## The lattice parameter b of CdCoB2 (Amm2) as a function of the pressure

At which pressure does the lattice parameter b of CdCoB2 (Amm2) reach 2.7101 Å, within 0.0020 Å? We answer this with a series of LDA calculations in CP2K. Only the settings 0, 2.5, 5 and 7.5 GPa were available for the calculations, and any answer must be drawn from them.

The search opens with a run at 2.5 GPa, which gives 2.6968 Å. The value so far was too low. Because pressure usually shortens the lattice parameters, the next run used 0 GPa, which gave 2.7091 Å. That is close enough to the target of 2.7101 Å, and the search is complete after two runs.